### A screen of crystals of space group P4/mmm by mean nearest-neighbour distance

Among 11 crystals of space group P4/mmm, the question is which has a mean nearest-neighbour distance of 2.6844 Å, within 0.0200 Å. To answer it, candidates are calculated in turn with PBE in Quantum ESPRESSO 7.5. Each candidate's mean atomic mass is known from the start and appears in the following table.

| candidate | mean atomic mass (u) |
|---|---|
| Ta2NbCo9 | 82.10 |
| La2AlRuO6 | 50.19 |
| NiAgPt2 | 139.18 |
| Ti2TaRu3 | 96.65 |
| KNiF3 | 30.96 |
| Ni3PdSi8 | 42.26 |
| Mn2CdNi | 70.24 |
| SrCaCu2Se4 | 71.33 |
| Mg2ZrSnO6 | 35.45 |
| Co6SiGe | 56.79 |
| PdRuSi4 | 53.30 |

For crystals of space group P4/mmm, previous results suggest a simple guide: where the mean atomic mass is higher, the mean nearest-neighbour distance is mostly larger as well. The candidates are picked with this in mind.

1. First calculated is Ni3PdSi8, and the result is 2.3772 Å.
2. Because this is too low, we try Ta2NbCo9, which has a higher mean atomic mass (82.10 u), and obtain 2.5660 Å.
3. The last two points, on a straight line, reach the target at a mean atomic mass near 107.08 u. The nearest candidate still untried is Ti2TaRu3 (96.65 u), which gives 2.6841 Å.

This crystal is the one that was looked for, so the search ends here.